### Selecting from crystals of space group P4/mmm by density of states near the Fermi level

Which of 9 crystals of space group P4/mmm has a density of states near the Fermi level of 0.52 states/eV per atom, within 0.01 states/eV per atom? We calculate the density of states near the Fermi level for one candidate at a time, with TPSS in VASP 6.6.1.

We already know the mean nearest-neighbour distance of every candidate from earlier calculations. Here they are.

| candidate | mean nearest-neighbour distance (Å) |
|---|---|
| ZrNbPb2O6 | 2.223 |
| Al2SbAs | 2.755 |
| Ru3WSi2 | 2.527 |
| HfTaC2 | 2.270 |
| HfTaB2 | 2.342 |
| TaRuPb2O6 | 2.130 |
| Sr2TiIrO6 | 2.123 |
| TaRh2Ir | 2.740 |
| CoRuSi2 | 2.438 |

Earlier results for crystals of space group P4/mmm show that those with a larger mean nearest-neighbour distance mostly have a higher density of states near the Fermi level. We use this to guide the choice. The first candidate is Sr2TiIrO6. Its density of states near the Fermi level comes out as 0.39 states/eV per atom. Below the target. Next comes CoRuSi2, with a larger mean nearest-neighbour distance of 2.438 Å. It gives 0.44 states/eV per atom. This is too low. So we pick a crystal with a larger mean nearest-neighbour distance: TaRh2Ir, with 2.740 Å. It gives 0.45 states/eV per atom. We need a higher value, so we move to a larger mean nearest-neighbour distance. Al2SbAs has 2.755 Å and gives 0.52 states/eV per atom. This crystal meets the target. No further calculation is needed.